At which biaxial strain in the (111) plane does the in-plane stress of AlN (zinc blende) come to 5.39 GPa, within 1.00 GPa? Calculations with r2SCAN, run in the unnamed code, are used to find out. The settings open to calculation are limited to -2, -1, +1 and +2 %.

Starting at +2 %, the result is 9.72 GPa. At this stage the result is too high. It is known that more stretching needs more tensile stress, so the search moved to -1 %, which gave -5.46 GPa. A straight line through the last two runs reaches the target at about +1.1 %. The nearest available setting is +1 %, which gives 5.06 GPa. This meets the target within the tolerance, so the search is complete after three runs.